## Identifying a crystal with the required minimum direct gap from among crystals of two elements

Which of 9 crystals of two elements has a minimum direct gap of 1.010 eV, within 0.200 eV? Candidates are calculated one by one, using r2SCAN+D4 in VASP 6.6.1.

Values of formation energy from earlier calculations are available for all candidates and are given here.

\begin{tabular}{lrr}
\hline
candidate & structure & formation energy (eV/atom) \\
\hline
SiO2 & P3\_121 & -3.09 \\
InSe & R3m & -0.67 \\
CdS & rock salt & -0.77 \\
TeCl2 & rutile & -0.37 \\
Bi2O3 & Fd-3m & -1.32 \\
Si3N4 & P6\_3/m & -1.39 \\
Sb2Se3 & R-3m & -0.27 \\
SiO2 & P3\_221 & -3.09 \\
Bi2Te3 & R-3m & -0.27 \\
\hline
\end{tabular}

The selection draws on earlier results for crystals of two elements, in which a higher formation energy has mostly been accompanied by a smaller minimum direct gap.

We began with SiO2 (P3_121), which gives 6.931 eV. Since the value is too high, the search moves to a higher formation energy and takes InSe (−0.67 eV/atom), which yields 0.838 eV. The result lies within tolerance of the target of 1.010 eV, so the search closes with this crystal.